### Selecting from crystals that contain bismuth by minimum direct gap

To find a crystal among 9 crystals that contain bismuth with a minimum direct gap of 3.2 eV, within 0.1 eV, the candidates were calculated one by one with HSE06, using VASP. Values of the formation energy for all candidates came from earlier calculations and are shown below.

| candidate | structure | formation energy (eV/atom) |
|---|---|---|
| Bi2SeO6 | Ccce | -0.99 |
| NaBeBi | P6_3/mmc | -0.08 |
| BiVO4 | I4_1/amd | -2.02 |
| Ca8Bi3AsO2 | Amm2 | -1.68 |
| AlBiO3 | R-3c | -2.10 |
| GaBiTeO6 | P312 | -1.40 |
| GaAg2BiS4 | I-42m | -0.37 |
| NbBiO4 | I4_1/a | -2.18 |
| AlBiO3 | R3c | -2.13 |

For crystals that contain bismuth, a higher formation energy had mostly coincided with a smaller minimum direct gap in earlier results, so candidates were selected with this in mind.

The calculation for GaAg2BiS4, the first candidate, gave 1.9 eV. The value fell short of the target, and GaBiTeO6, whose formation energy of -1.40 eV/atom was lower, was calculated next. It gave 3.8 eV. The last two results, joined by a straight line, pointed to a formation energy of about -1.07 eV/atom. The nearest remaining candidate, Bi2SeO6 with -0.99 eV/atom, gave 3.6 eV. No candidate was found to meet the requirement. From the computed values and the search rule, the formation energy of the wanted crystal was expected to lie between -0.99 eV/atom and -0.37 eV/atom. None of the candidates not yet calculated fell there. The best result remained 3.6 eV, obtained for Bi2SeO6, after three runs in total.